The aim is to find a crystal among 9 crystals that contain nickel whose volume per atom is 11.0 Å³, accurate to 0.4 Å³. Candidates are run one at a time with PET-OMat-S in UPET 0.3.1.

The table below gives the mean atomic mass of each candidate, which is already known.

| candidate | structure | mean atomic mass (u) |
|---|---|---|
| NiSnTe2 | R-3m | 108.15 |
| Ni5Te8 | P-3m1 | 101.10 |
| NbCo2Ni | Pmm2 | 67.37 |
| MnFe2CoNi8 | P4/mmm | 57.93 |
| LaZnCo3Ni | P-6m2 | 73.30 |
| FeNiPt | I4mm | 103.21 |
| Ni4Mo | I4/m | 66.14 |
| TiNi | P2_1/m | 53.28 |
| AlNiCu | Cm | 49.74 |

In earlier work on crystals that contain nickel, the volume per atom has generally been larger where the mean atomic mass is higher, so we pick candidates with that in mind. The first candidate is NbCo2Ni, and its volume per atom comes out as 12.5 Å³. The result is too high. Choosing a lower mean atomic mass, we take MnFe2CoNi8, whose mean atomic mass is 57.93 u, and get 11.1 Å³. This is the crystal in question, found after two runs.